Finding a crystal with a target elastic constant C44 among crystals that contain phosphorus

Among 13 crystals that contain phosphorus, we look for an elastic constant C44 of 75 GPa within 2 GPa, calculating one candidate after another with PBE+D3 in CP2K.

Below is the volume per atom of each candidate, as obtained in earlier calculations.

| candidate | structure | volume per atom (Å³) |
|---|---|---|
| In2BP3 | I-4m2 | 20.523 |
| Ba2Ag2AsP | P-6m2 | 27.097 |
| Al3As2P | P3m1 | 22.269 |
| AlGa2As2P | I-4m2 | 22.408 |
| InP | R-3m | 26.267 |
| Ga3In2As4P | R3m | 25.073 |
| NaLaPI | P4/mmm | 29.430 |
| Al3SbAsP | P3m1 | 24.313 |
| InP | zinc blende | 26.169 |
| AlInAsP | P3m1 | 24.518 |
| AlIn2AsP2 | P3m1 | 25.072 |
| GaBP2 | R3m | 15.859 |
| P2Se3 | R-3m | 21.145 |

For crystals that contain phosphorus, earlier results link a larger volume per atom to a lower elastic constant C44 in most cases. Candidates are picked with this in mind.

We begin with Al3SbAsP, which gives 33 GPa.

To raise the value, the next candidate has a smaller volume per atom. This is GaBP2 at 15.859 Å³, giving 75 GPa.

The result is close enough to 75 GPa, and this crystal completes the search.